### The volume per atom of crystals of two elements and the choice of a suitable crystal

From 14 crystals of two elements, a crystal is to be identified whose volume per atom is 16.4 Å³, within 0.6 Å³. The volume per atom is obtained one candidate at a time from revPBE calculations in GPAW 26.7.0.

The mean atomic mass is known for every candidate and is given in the following table.

| candidate | mean atomic mass (u) |
|---|---|
| Ti8C5 (R-3m) | 34 |
| ZrO2 (P2_1/c) | 41 |
| AlCo (CsCl type) | 43 |
| SiC (NiAs type) | 20 |
| PbSe (rock salt) | 143 |
| NbP (zinc blende) | 62 |
| NiCu2 (fluorite) | 62 |
| LiAl (Fd-3m) | 17 |
| SiGe2 (P3m1) | 58 |
| Ti3Sn (Cu3Au type) | 66 |
| ZrSe (NiAs type) | 85 |
| ScSb (rock salt) | 83 |
| Si3Ge (Imm2) | 39 |
| LuH2 (fluorite) | 59 |

Among crystals of two elements, a higher mean atomic mass has in earlier results mostly gone with a larger volume per atom, and the search is guided accordingly.

For Si3Ge, the first candidate, the calculation gives 21.6 Å³.

To lower the result, the search moves to a lower mean atomic mass: LiAl, with 17 u, gives 16.5 Å³.

As this agrees with the target value of 16.4 Å³ within the tolerance, this crystal is the one sought.